At which strain along [0001] under uniaxial stress does GaIn5P6 (P3m1) have a uniaxial stress of -0.9 GPa, within 0.2 GPa? To be answered by PET-OMat-S+D3(BJ) calculations in UPET. Runs are available only at -1.5, -0.75, +0.75 and +1.5 %.

The first calculation, at +1.5 %, gives 1.7 GPa. The result is too high, and more stretching needs more tensile stress. That points to +0.75 %, which was run next and gives 0.8 GPa. Estimate by straight line: -0.67 %. Next run at -0.75 %: -0.8 GPa. At -0.75 %: -0.8 GPa. Meets -0.9 GPa. Search closed after three runs.